## Finding the biaxial strain in the (0001) plane that gives Y2Se2S (P-6m2) a chosen band gap

For Y2Se2S (P-6m2), the band gap depends on the biaxial strain in the (0001) plane. The search seeks a band gap of 0.704 eV, within 0.004 eV. The calculations use PySCF 2.15.1 with PBEsol. The possible settings are -1, 0, +1 and +2 %. Values between them were not calculated.

A first calculation at 0 % yields 0.652 eV. This is too low. One run does not show which way to go. A second run is made at +2 %. It gives 0.706 eV. The result lies within the tolerance. No further runs were needed.